# Finding the biaxial strain in the (110) plane that gives TaRuPb2O6 (P4/mmm) the wanted in-plane stress

Task: find the biaxial strain in the (110) plane at which the in-plane stress of TaRuPb2O6 (P4/mmm) reaches -3.1 GPa, within 0.6 GPa. Calculations use PBEsol in Quantum ESPRESSO. The calculations cover -2, -1, +1 and +2 %. No other settings are available.

Run 1 at -2 % gives -6.2 GPa.

The last result was too low. The next step follows because more stretching needs more tensile stress. It is -1 %, which gives -2.9 GPa. That meets the target of -3.1 GPa within the tolerance. No further runs are needed.